Question: at which pressure does the volume per atom of InN (wurtzite) reach 14.23 Å³, within 0.08 Å³? The answer is obtained from r2SCAN+D3(BJ) calculations in VASP. Calculations are available only at 0, 5, 10, 15 and 20 GPa.

Run 1: 0 GPa, result 15.50 Å³.
The result is too high. The next setting, 5 GPa, was taken on the side indicated by the fact that pressure lowers the volume per atom. It gave 15.00 Å³.
The straight line through the previous two results meets the target at roughly 12.7 GPa, so the next run is at 15 GPa, the closest setting available. It gives 14.21 Å³.
This meets the target within the tolerance. No further runs were made.